We have 12 films with (001) faces that contain oxygen and want the one whose ionisation energy is 5.88 eV, give or take 0.08 eV. Using PBE in VASP, we compute the ionisation energy candidate by candidate. Before these calculations, the crystal structures were relaxed with a different method, PBEsol.

For reference, these are the band gaps of the candidates from earlier calculations.

```
candidate       crystal structure                    film  band gap (eV)
Zr3Se2O4(001)                   –  8 Å, Se at the surface          0.842
Sc2SnO5(001)                    –  10 Å, O at the surface          3.321
MgGeO3(001)                  C2/c                  10.2 Å          2.460
HfO2(001)                I4_1/amd                   7.8 Å          3.761
Bi2O3(001)                   Pccn                   8.4 Å          1.762
LuVO4(001)                 I4_1/a                  11.0 Å          2.519
ZrSiO4(001)                I4_1/a                   7.8 Å          4.221
LaNbO4(001)                I4_1/a                  11.5 Å          3.913
ZrGeO4(001)                I4_1/a                  13.2 Å          3.952
SnSO(001)                   P2_13                  11.5 Å          1.058
Al4GeO8(001)                 C2/m                  15.1 Å          2.051
Hf3Ta2O10(001)                  –  8 Å, Ta at the surface          0.160
```

We can use a trend from earlier results. For films with (001) faces that contain oxygen, the ionisation energy is mostly higher where the band gap is larger.

The first candidate is ZrGeO4(001), and its ionisation energy comes out as 7.51 eV. Above the target, so we choose Al4GeO8(001), whose band gap of 2.051 eV is smaller, and obtain 6.62 eV. A straight line through the last two results puts the target at a band gap of about 0.470 eV. Of those left, Hf3Ta2O10(001) comes nearest (0.160 eV), and it gives 3.32 eV. By a linear estimate, the target should sit at a band gap near 1.627 eV. So we try Bi2O3(001), whose band gap of 1.762 eV is closest, and obtain 6.35 eV. A linear estimate from the last two results points to a band gap of roughly 1.514 eV. The closest remaining candidate is SnSO(001), at 1.058 eV, which gives 6.20 eV. That is too high, so next we take a crystal with a smaller band gap: Zr3Se2O4(001), whose band gap is 0.842 eV. It gives 5.83 eV. This crystal meets the target, and we stop after six runs.